The question is this. Which of 11 crystals that contain magnesium has a Young's modulus of 39 GPa, within 2 GPa? The Young's modulus is calculated for one candidate at a time, with PET-OMAD-S in UPET. The mean nearest-neighbour distance of each candidate is known from earlier calculations. The values are listed below.

| candidate | mean nearest-neighbour distance (Å) |
|---|---|
| MgAl4CdS8 (F-43m) | 2.42 |
| CaMg10Cd (P6/mmm) | 3.06 |
| Mg6Cd2SeS7 (Cm) | 2.46 |
| MgAgPdSn (F-43m) | 2.83 |
| Mg4Cu4Sn3Sb (P-43m) | 2.66 |
| MgSc4ZnS8 (F-43m) | 2.43 |
| MgO (Pm-3n) | 1.98 |
| MgAl2 (cubic Laves) | 2.86 |
| Mg2Cd2P2BrCl (C2) | 2.46 |
| Mg2HgO3 (I4/mmm) | 2.12 |
| Li2MgAg3 (P-3m1) | 2.72 |

Earlier results suggest a rule that holds for crystals that contain magnesium. Where the mean nearest-neighbour distance is larger, the Young's modulus is mostly lower. We follow this rule in choosing candidates. The first candidate is Li2MgAg3. Its Young's modulus comes out as 45 GPa. This is too high. The next candidate should have a larger mean nearest-neighbour distance. We take MgAgPdSn, with a mean nearest-neighbour distance of 2.83 Å. It gives 70 GPa. The result for MgAgPdSn moved away from the target, against the rule of thumb. The mean nearest-neighbour distance is not all that counts. The search continues. Since that is too high, CaMg10Cd, with a larger mean nearest-neighbour distance of 3.06 Å, is next. Result: 40 GPa. The result matches the target of 39 GPa. This crystal is the one sought.